The question here is at which biaxial strain in the (11-20) plane the minimum optical phonon frequency of Zn (hcp) reaches 69.97 cm⁻¹, within 0.60 cm⁻¹. I answered it with PBEsol calculations in GPAW. I could run the calculations only at the following settings: 0, +0.75, +1.5 and +2.25 %.

A first run at 0 % resulted in 77.32 cm⁻¹. At the extreme setting used first, the result came out too high. This left settings on one side only, and the following run, at +1.5 %, gave 69.98 cm⁻¹. Since this value lies within the tolerance, no further runs were needed, and the search took two runs in total.